### Finding a match in band gap among crystals that contain gallium

Here's a search through 11 crystals that contain gallium for a band gap of 1.09 eV (tolerance 0.06 eV). Each band gap is a PBE calculation in Quantum ESPRESSO, done one candidate at a time. For each candidate, the volume per atom is already available from earlier calculations:

```
candidate            volume per atom (Å³)
K2GaAuI6 (P4/mmm)                    39.4
Al2Ga4As3P3 (P3m1)                   22.2
Al2Ga2AsP3 (Pmm2)                    21.5
AlGaIn2Se6 (R3)                      24.1
Mn6GaBi (P-6m2)                      13.6
GaIn3As3P (Pm)                       27.3
Ga3InAsP3 (P3m1)                     23.0
AlGaCu2O4 (P-6m2)                    10.8
GaAg3Au3Sb (R3m)                     19.0
Sc2AlGa3In2O12 (R3)                  11.0
Ga4As3P (Cm)                         23.0
```

What helps here is that, in earlier results for crystals that contain gallium, a larger volume per atom has mostly come with a smaller band gap. So the volume per atom can guide which one to check.

The first calculation is for GaIn3As3P. It gives 0.00 eV. Too low means going to a smaller volume per atom. For GaAg3Au3Sb (volume per atom 19.0 Å³) the result is 0.00 eV. Too low. Moving to a smaller volume per atom, the next candidate is AlGaCu2O4 (10.8 Å³), which gives 1.10 eV. This one meets the target of 1.09 eV, so the search ends here after three runs.